Problem: at which pressure does the shortest interatomic distance of Ti2InB2 (P-6m2) reach 1.788 Å, within 0.002 Å? I answer this with PBE calculations in the unnamed plane-wave code. For the calculations, I am limited to -2, -1, 0, 0.3, 0.7, 1.5, 3, 5, 7.5 and 10 GPa.

My first calculation is at 0 GPa, and the result is 1.779 Å.

With the value too low, I use the fact that pressure usually brings the atoms closer together and pick −2 GPa next. This gives 1.787 Å.

This satisfies the tolerance, so no further run is needed.